## Finding the biaxial strain in the (0001) plane that gives BaO (NiAs type) a desired volume per atom

The question addressed here is at which biaxial strain in the (0001) plane the volume per atom of BaO (NiAs type) reaches 20.515 Å³, within 0.030 Å³, and it is answered by PBE+D3(BJ) calculations in GPAW. Calculations are available only at -1, -0.5, 0, +0.5 and +1 %, so the answer can be given only in terms of these settings.

A first calculation at 0 % gives a value of 20.694 Å³. It is established that stretching a crystal usually gives it more volume. As the value found up to this point is too high, the search continued at -0.5 %, where the calculation gave 20.529 Å³. With this value inside the tolerance, the search is complete, having taken two runs in total.